# Matching a target band gap among crystals of the ReO3 type

Which of 8 crystals of the ReO3 type had a band gap of 5.638 eV, to within 0.300 eV, was determined by calculating one candidate at a time with HSE06@PBE in GPAW. Structural relaxation had been carried out earlier with a different method, r2SCAN. The table below gave the known mean atomic mass of each candidate.

```
candidate,mean atomic mass (u)
BiF3,66.5
InF3,43.0
YCl3,48.8
YF3,36.5
BiCl3,78.8
AlF3,21.0
AlCl3,33.3
WO3,58.0
```

For crystals of the ReO3 type, earlier results showed that the band gap was mostly smaller where the mean atomic mass was higher. The search made use of this. The first candidate was InF3, with a band gap of 5.979 eV. A result that high called for a higher mean atomic mass. The next candidate, YCl3, with a mean atomic mass of 48.8 u, gave 5.582 eV. With this result, the crystal that had been sought was found after two runs.